For RuP2 (Pnnm), the pressure is sought at which the lattice parameter b equals 5.851 Å to within 0.004 Å. The runs were made in ABINIT with PBEsol. Only the settings 0, 4, 8 and 12 GPa are available for the runs.

A first run was made at 0 GPa, giving 5.879 Å.
The result so far is too high. Given that pressure usually shortens the lattice parameters, the appropriate next setting is 8 GPa, and the value obtained with it is 5.819 Å.
According to a straight line through the last two points, the target lies at about 3.7 GPa. A run at the nearest setting, 4 GPa, yielded 5.848 Å.
As the target is reached within the tolerance, the search is stopped. Three runs were made in all.

The table below lists every run described above, in chronological order.

| pressure (GPa) | b (Å) |
|---|---|
| 0 | 5.879 |
| 8 | 5.819 |
| 4 | 5.848 |